The aim is to set the share of Sr replaced by Ca so that Sr2AsH (P4/mmm) reaches a lattice parameter c of 4.02 Å, to within 0.01 Å. Calculations with MACE-MPA-0 in MACE are used for this. Bear in mind that the runs are limited to 0, 25, 50, 75 and 100 %.

A first calculation at 50 % gives 3.96 Å. The result lies below the target, and one run gives no direction. So we also run at 75 %, which gives 3.93 Å. That took us further from the target. A run on the other side, at 0 %, gives 4.07 Å. Fit a straight line to the last two points. It meets the target at about 27 %. So the next run is at 25 %, the nearest setting, and gives 4.02 Å. That lies within the tolerance. The search is complete after four runs.